The question here is at which thickness of a hydrogen-capped film with (111) faces the minimum direct gap of Si (diamond) comes within 0.020 eV of 1.990 eV. I answered it with rSCAN calculations in GPAW. I can only run the calculation at the following settings: 6.3, 9.4, 12.6 and 15.7 Å.

A first calculation at 12.6 Å gives 2.037 eV. That is too high, and one run does not show which way to go, so I made a second run at 15.7 Å. It gives 1.980 eV. This is within the tolerance, so I ended the search here.